One at a time, 13 crystals that contain bismuth are calculated with HSEsol in VASP 6.6.1 until one has a band gap of 2.91 eV, within 0.10 eV. The structures had been relaxed beforehand with r2SCAN. The table lists the mean atomic mass of each candidate, which is already known.

| candidate | structure | mean atomic mass (u) |
|---|---|---|
| BiVO4 | I4_1/amd | 53.99 |
| AlRuBi2O6 | R-3 | 64.20 |
| KTi2BiO6 | I-42m | 43.98 |
| ZnBiS | Pnma | 102.14 |
| CaZnBiF | P4/nmm | 83.36 |
| CaCdBiF | P4/nmm | 95.12 |
| BaNaHfBiO6 | P4/nmm | 64.38 |
| Al2InBiAs2 | P3m1 | 87.93 |
| Bi2Te3 | R-3m | 160.15 |
| Al2BiSe4 | P4/nnc | 82.69 |
| GeBi2Te2S2 | Imm2 | 115.70 |
| Li2BiSbS4 | Pmma | 59.11 |
| YNiBi | half-Heusler | 118.86 |

For crystals that contain bismuth, earlier results link a higher mean atomic mass with a smaller band gap in most cases. That trend steers the choice of candidate. The first candidate is KTi2BiO6, with a band gap of 3.49 eV. Too high. The next candidate should have a higher mean atomic mass, so BiVO4 (53.99 u) is tried. It gives 3.68 eV. The result for BiVO4 moved away from the target, against the rule of thumb. So mean atomic mass is not all that counts. The search continues. Since the value is too high, BaNaHfBiO6 is chosen for its higher mean atomic mass of 64.38 u. Its result is 3.02 eV. That is too high, so next comes a crystal with a higher mean atomic mass: CaZnBiF, at 83.36 u. It gives 0.74 eV. Below the target, so the search moves to a lower mean atomic mass. Al2BiSe4, with 82.69 u, gives 2.93 eV. This is the crystal that was looked for, so the search ends here.